Calculations with PBE+D3(BJ) in the unnamed code are used to determine the biaxial strain in the (001) plane at which the volume per atom of CrMoSO5 (Pm) equals 17.038 Å³, within 0.020 Å³. Runs can be performed at -1.5, -1, -0.5 and 0 %, and at no other setting.

Starting at 0 %, the calculation returns 17.152 Å³.

It is known that stretching a crystal usually gives it more volume. As the value was too high, the search moved to −1 %, and the result was 16.939 Å³.

The linear estimate from the last two runs is about −0.54 %. The run is made at −0.5 %, the nearest available setting, and gives 17.045 Å³.

The deviation from the target is within the tolerance. The search therefore ends.